## SnO2 (rutile): solving for the biaxial strain in the (001) plane at a wanted band gap

Question: at what biaxial strain in the (001) plane does the band gap of SnO2 (rutile) reach 2.800 eV, within 0.010 eV? I answered this with mBJ calculations in VASP 6.6.1. Structures were not relaxed at this level but taken from a PBEsol relaxation. The setting can only take the values 0, +0.75, +1.5 and +2.25 %.

First run, at 0 %: 2.874 eV.

Result of the first run is too high, and it was taken at the outermost setting. The search therefore continues on the only side left, with +1.5 %, giving 2.732 eV.

Fitting a line through the last two results puts the target near +0.78 %. I ran the nearest setting, +0.75 %: 2.801 eV.

That is close enough to 2.800 eV to be within the tolerance, so no further runs are needed.